Screening crystals that contain hafnium for a given maximum zone-centre phonon frequency without LO shift

Which of the 12 crystals that contain hafnium has a maximum zone-centre phonon frequency without LO shift within 20.0 cm⁻¹ of 810.0 cm⁻¹? I calculated the candidates in turn with PET-OMat-S, using UPET. The mean atomic mass is already known for all candidates:

```
candidate      structure  mean atomic mass (u)
Hf2RuWN4            Pmmm                 87.24
Zr7HfN8             P2/m                 58.07
Zr3Hf2Pb           P-6m2                139.64
Hf3CN2             P-3m1                 95.92
Ca3Hf3Al2C2        P-4m2                 73.37
HfNi3Si3Ge            Pm                 63.93
KHf2FeO6            Amm2                 54.79
Zr2HfVN4            C2/m                 58.49
ScHf2AgO6          I-42m                 60.58
Hf3SiGe2N8            Pm                 58.63
Cs2BaHfS4          P-3m1                 88.73
HfV2         cubic Laves                 93.46
```

For crystals that contain hafnium, previous results indicate that the mean atomic mass and the maximum zone-centre phonon frequency without LO shift tend to move in opposite directions: where the mean atomic mass is higher, the maximum zone-centre phonon frequency without LO shift is mostly lower. This informs the order of candidates.

Starting with HfNi3Si3Ge, the result is 435.5 cm⁻¹.

The value is too low. Moving to a lower mean atomic mass, the next candidate was KHf2FeO6, with 54.79 u, and it gave 804.4 cm⁻¹.

This is the crystal in question, and the search ends after two runs.